Here I look among 12 crystals that contain aluminium for one with a formation energy of −1.036 eV/atom within 0.050 eV/atom, calculating each candidate in turn with PET-MAD-S 1.6 in UPET 0.3.1. I start from the mean nearest-neighbour distances found in earlier calculations, listed here for each candidate.

| candidate | mean nearest-neighbour distance (Å) |
|---|---|
| AlSnS2F (P4/mmm) | 2.31 |
| Sc2AlGaN4 (R3m) | 2.14 |
| Li2Al3Ag3 (Pmmm) | 2.68 |
| Ti4AlInN2 (P-6m2) | 2.29 |
| SrAl4 (I4/mmm) | 2.80 |
| NbAl (R-3m) | 2.88 |
| AlGa3Sb2As2 (Amm2) | 2.53 |
| Al3Rh (Cu3Au type) | 2.71 |
| AlGa3As2N2 (Cmm2) | 2.11 |
| Al4Cd2Se5S3 (Cm) | 2.50 |
| YScAl3N5 (Imm2) | 2.08 |
| Al2Pt (antifluorite) | 2.56 |

I choose using a trend from earlier results for crystals that contain aluminium: where the mean nearest-neighbour distance is larger, the formation energy is mostly higher as well. The first candidate is SrAl4. Its formation energy is −0.261 eV/atom. The value is too high, so the next candidate is Al4Cd2Se5S3, with a smaller mean nearest-neighbour distance of 2.50 Å. It yields −1.006 eV/atom. The result is within the tolerance, so this is the crystal I wanted.